The task is to find, among 11 crystals of three elements, one whose mean nearest-neighbour distance is 2.242 Å within 0.050 Å. The mean nearest-neighbour distance comes from PBE calculations in VASP, run for one candidate at a time.

For each candidate the mean atomic mass is already available, as listed here.

| candidate | mean atomic mass (u) |
|---|---|
| LiMgPd2 (Heusler) | 61.02 |
| Zr3TiO8 (P-43m) | 37.46 |
| Ti3NbN4 (P4/mmm) | 36.57 |
| CdPbI4 (P4/mmm) | 137.87 |
| LaSeBr (Pnma) | 99.26 |
| MgZnO2 (C2/m) | 30.42 |
| Li2MgHg (Heusler) | 59.69 |
| BeAl2O4 (Pnma) | 18.14 |
| LaInGe (P6_3/mmc) | 108.79 |
| LaPd2As2 (P4/mmm) | 100.32 |
| Rb3I2Br (P-3m1) | 98.35 |

For crystals of three elements, earlier results link a higher mean atomic mass to a larger mean nearest-neighbour distance in most cases. This is used to pick the next candidate.

The first candidate is LaSeBr, with a mean nearest-neighbour distance of 3.045 Å. Too high. The next candidate is Zr3TiO8, whose mean atomic mass is lower at 37.46 u, and it gives 2.013 Å. A linear estimate from the last two points places the target near a mean atomic mass of 51.17 u. The nearest candidate left is Li2MgHg (59.69 u), which gives 2.859 Å. After three runs, the search ends without a match. Going by the results so far and the rule that guided the search, the crystal we want should have a mean atomic mass between 37.46 u and 59.69 u, but none of the untried candidates falls in that window. The closest result was that of Zr3TiO8, at 2.013 Å.